Here the aim is to find, among 17 crystals of the Cu3Au type, one with a density of 2.616 g/cm³, within 0.400 g/cm³. The calculations use PBE in the unnamed code and cover one candidate at a time.

The table lists each candidate with its mean atomic mass, which is already known.

| candidate | mean atomic mass (u) |
|---|---|
| ScAl3 | 31.48 |
| PTe3 | 103.44 |
| Cu3S | 55.67 |
| Ca3S | 38.07 |
| Hf3F | 138.62 |
| SnO3 | 41.68 |
| Na3H | 17.49 |
| RbAl3 | 41.60 |
| TiAl3 | 32.20 |
| KAl3 | 30.01 |
| HfGe3 | 99.09 |
| ZnSe3 | 75.57 |
| Si3Sb | 51.50 |
| TlMo3 | 123.06 |
| Ca3F | 34.81 |
| AlP3 | 29.98 |
| HfC3 | 53.63 |

For crystals of the Cu3Au type, a higher mean atomic mass mostly goes with a higher density. The search uses this as a guide.

The first calculation is for Ca3F. Its density is 1.650 g/cm³. This falls short of the target. The next crystal, SnO3, has a higher mean atomic mass of 41.68 u. Its result is 6.921 g/cm³. The result is too high. The next candidate is Ca3S, with a lower mean atomic mass of 38.07 u. It gives 2.062 g/cm³. This lies below the target. A crystal with a higher mean atomic mass is tried next: RbAl3, at 41.60 u. The result is 2.668 g/cm³. So this crystal meets the target of 2.616 g/cm³. The search stops.